Let's find the share of Au replaced by Pt at which the lattice parameter a of Au (fcc) hits 4.15 Å, within 0.01 Å. We use UPET with PET-MAD-S 1.6 for each run. Keep in mind that runs are possible only at 0, 25, 75 and 100 %, and at no other setting.

Starting at 75 %, we get 3.99 Å.

The result is too low, and we need a second point to know which way to move. At 100 % we get 3.95 Å.

Wrong direction. We turn around and try 25 %, which gives 4.09 Å.

The direction was right, the step was too small. So we continue to 0 % and get 4.15 Å.

That is within the tolerance, and the search stops after four runs.

The table below lists every run from this section, in the order we ran them.

```
share replaced (%)  a (Å)
75                   3.99
100                  3.95
25                   4.09
0                    4.15
```